Calculations with LDA in CP2K are used to find the pressure at which the density of BN (Fmm2) matches 2.557 g/cm³, with a tolerance of 0.010 g/cm³. Runs were possible at 0, 1, 2, 3 and 4 GPa only, and the discussion below is confined to these settings.

The search begins at 0 GPa, where the result is 2.332 g/cm³. At 2 GPa, the calculation gives 2.461 g/cm³. This setting was selected because the preceding value was too low and because pressure raises the density. Although the change went the right way, it fell short of the target, so the setting is advanced to 3 GPa. The result there is 2.509 g/cm³. Drawing a straight line through the two most recent results, the target would be met at approximately 4.0 GPa. The calculation is therefore made at 4 GPa, the nearest available setting, and gives 2.551 g/cm³. The result agrees with the target of 2.557 g/cm³ to within the tolerance, so no further runs are required.